The question was which of 15 crystals of space group P3m1 that contain sulfur comes to a bulk modulus of 77.01 GPa, within 0.90 GPa. I calculated the bulk modulus one candidate at a time with PET-OMAD-S in UPET 0.3.1.

Each candidate's mean nearest-neighbour distance was already available from earlier calculations, and the table below lists them.

| candidate | mean nearest-neighbour distance (Å) |
|---|---|
| BeCdSeS | 2.257 |
| MgCd3Te2S2 | 2.594 |
| CdHg3Se2S2 | 2.564 |
| MgHg2SeS2 | 2.512 |
| Zn2SeS | 2.351 |
| MgZn3Te2S2 | 2.462 |
| Zn5CdS6 | 2.334 |
| Zn3HgSe2S2 | 2.398 |
| MgHg3Te2S2 | 2.607 |
| Hg3SeS2 | 2.558 |
| GaCuS2 | 2.228 |
| Zn3Be2Hg3S8 | 2.281 |
| Zn3Hg3Se5S | 2.494 |
| MgCdS2 | 2.468 |
| Mg2Zn2Cd2Se5S | 2.507 |

The choice was guided by earlier results for crystals of space group P3m1 that contain sulfur, where those with a larger mean nearest-neighbour distance mostly have a lower bulk modulus.

1. The search began with Zn5CdS6, at 71.34 GPa.
2. Being too low, the result pointed to a crystal with a smaller mean nearest-neighbour distance. That was Zn3Be2Hg3S8, at 2.281 Å, with a result of 69.23 GPa.
3. Contrary to the rule of thumb, Zn3Be2Hg3S8 took the value further from the target, which shows that the mean nearest-neighbour distance does not decide everything. The search went on nonetheless. To bring the value up, the next candidate needed a smaller mean nearest-neighbour distance, so I took GaCuS2 (2.228 Å), which gave 77.34 GPa.

That makes this crystal the one being looked for, and the search stops here.